**Screening of crystals that contain molybdenum for a target value of density of states near the Fermi level**

A crystal with a density of states near the Fermi level of 0.60 states/eV per atom, within a tolerance of 0.02 states/eV per atom, is sought among 11 crystals that contain molybdenum. Calculations are performed one crystal at a time, with SCAN in VASP 6.6.1. The geometries were taken from an earlier relaxation with PBEsol. Known values of the mean atomic mass for all candidates are given in the following table.

```
candidate          mean atomic mass (u)
NbMo3 (P2/m)                         95
ZrMoSe5 (I4mm)                       83
NiMo (P4/mmm)                        77
Nb2Mo2As3C (P3m1)                    77
WMoN2 (P-6m2)                        77
MoN (NiAs type)                      55
CoAgMo6 (Pm-3)                       93
NaMoSO (R3m)                         42
VMoC2 (R-3m)                         43
Ru6WMo (P-6m2)                      111
MoO2 (rutile)                        43
```

Among crystals that contain molybdenum, a higher mean atomic mass has mostly been found together with a higher density of states near the Fermi level in earlier results, and the search is guided accordingly.

1. A first calculation for MoO2 gave a density of states near the Fermi level of 0.19 states/eV per atom.
2. Being below the target, the result points to a higher mean atomic mass. For ZrMoSe5 (mean atomic mass 83 u), the calculation gave 0.59 states/eV per atom.

The target of 0.60 states/eV per atom is thereby met within the tolerance, and this crystal is identified as the one sought.